I wanted to find the pressure at which the Young's modulus of TiH2 (I4/mmm) reaches 107.43 GPa, within 2.00 GPa, using PBEsol calculations in VASP 6.6.1. Only the settings 0, 3, 6, 9 and 12 GPa are open to me for calculations.

I started at 0 GPa and obtained 73.24 GPa.

I started at the end of the available range and got a value that was too low. That leaves only the settings on one side, and I continued with 3 GPa, which gave 82.80 GPa.

A straight line through the last two runs reaches the target at about 10.7 GPa. The nearest available setting is 12 GPa, which gave 108.51 GPa.

The result lies within the tolerance of the target, so no further runs are needed.